Setting the minimum direct gap of InP (zinc blende) by biaxial strain in the (001) plane

The aim here is to find the biaxial strain in the (001) plane at which InP (zinc blende) has a minimum direct gap of 0.31 eV, give or take 0.01 eV. Each run uses PBE in ABINIT. Runs can be done only at -2, -1, 0, +1 and +2 %, and at no other settings.

The first run, at 0 %, gives 0.42 eV. The value is too high so far. One run is not enough to tell which direction helps, so we try +2 % next, which gives 0.20 eV. Drawing a straight line through the last two results puts the target near +1.0 %. We run the nearest available setting, +1 %, and get 0.31 eV. This result is within tolerance, and the search is done.

Below is a summary of all runs, in the same order in which they were carried out.

```
strain (%)	minimum direct gap (eV)
0	0.42
2	0.20
1	0.31
```